For HfSiC2 (P6_3mc), we vary the pressure until the volume per atom matches 12.37 Å³ within 0.03 Å³. All runs use PET-OMAD-S in UPET. The available settings are limited to 0, 2.5, 5, 7.5 and 10 GPa.

Our starting point is 2.5 GPa, with a result of 12.87 Å³. So far the result is too high. From physics, pressure lowers the volume per atom. This points to 7.5 GPa, and the run gives 12.53 Å³.

A straight line through the last two runs reaches the target at about 9.9 GPa. The nearest available setting is 10 GPa, which gives 12.37 Å³. This satisfies the tolerance, and the search concludes.